We want the electron affinity of ZnSe (wurtzite) to come to 4.151 eV, give or take 0.030 eV, and we look for the thickness of a film with (10-10) faces that does this. Each run is a PBE calculation in Quantum ESPRESSO. We can only run the calculation at the following settings: 3.5, 7, 10.5 and 14 Å.

The starting run at 3.5 Å comes out at 3.527 eV. With the first run at one end of the range giving too low a value, the search can only continue toward the other end. The next step is 7 Å, which yields 3.889 eV. The direction was right, the step too short. At 10.5 Å, further on, the result is 4.037 eV. We keep going the same way, to 14 Å, and obtain 4.137 eV. This is close enough to 4.151 eV, so the search is complete after four runs.